Among 8 crystals that contain oxygen, we look for a minimum direct gap of 3.895 eV, allowing 0.200 eV. Candidates are calculated one after another with HSE06 in the unnamed code. The geometries used here come from earlier relaxations with PBEsol.

For all candidates, the mean atomic mass is known in advance:

```
candidate	mean atomic mass (u)
BaSrZr2O6 (R3m)	50.3
Ca2ZrSnO6 (Pmm2)	38.6
MgCd5O6 (P31m)	56.9
Ba2ZrSnO6 (P4/mmm)	58.1
ZnCd5O6 (P31m)	60.3
Sr2ZrSnO6 (Pmm2)	48.1
LaCu2BiSe2O2 (P4mm)	83.1
ZrSnPb2O6 (Pmm2)	72.0
```

In earlier results for crystals that contain oxygen, candidates with a higher mean atomic mass were mostly those with a smaller minimum direct gap. This informs which one we try next.

The first result, for LaCu2BiSe2O2, is 1.218 eV. The result is below the target. Next is Ba2ZrSnO6, with a lower mean atomic mass of 58.1 u, giving 5.361 eV. A linear estimate from the last two points suggests a mean atomic mass near 66.9 u. Of those left, ZrSnPb2O6, at 72.0 u, comes closest and yields 3.923 eV. With this result the crystal meets the target of 3.895 eV, and we stop after three runs.